For TaVN2 (P-6), the strain normal to the plane depends on biaxial strain in the (0001) plane. The aim is a value of −0.5 %, within 0.1 %. The calculations are done with PET-OMAD-S in UPET 0.3.1. The settings at which a calculation may be performed are restricted to -2, -1, +1 and +2 %.

The search begins at −1 %. There the value is 0.5 %. So far the result was too high. It is known that a crystal that is stretched in a plane usually gets thinner across it. That pointed to +2 % as the next setting. The run gave −1.0 %. A linear estimate puts the target near +1.0 %. The nearest setting available is +1 %. There the result is −0.5 %. This is within the tolerance. The search ends here.